# Searching over the biaxial strain in the (001) plane for a wanted maximum zone-centre phonon frequency without LO shift in TiAlPt2 (P4/mmm)

At which biaxial strain in the (001) plane does the maximum zone-centre phonon frequency without LO shift of TiAlPt2 (P4/mmm) reach 332.0 cm⁻¹, within 1.0 cm⁻¹? Calculations with rev-vdW-DF2 in VASP should answer this. The choice is limited to -3, -2, -1 and 0 %. Settings in between can't be run.

A first run at −3 % comes out at 353.1 cm⁻¹. Too high on the first run, at the edge of the range. Only one direction is left to search. With −1 %, the result is 341.2 cm⁻¹. Going by a straight line through the last two results, the target should be near +0.5 %. At 0 %, the nearest setting, we get 331.8 cm⁻¹. Good enough. The search is finished.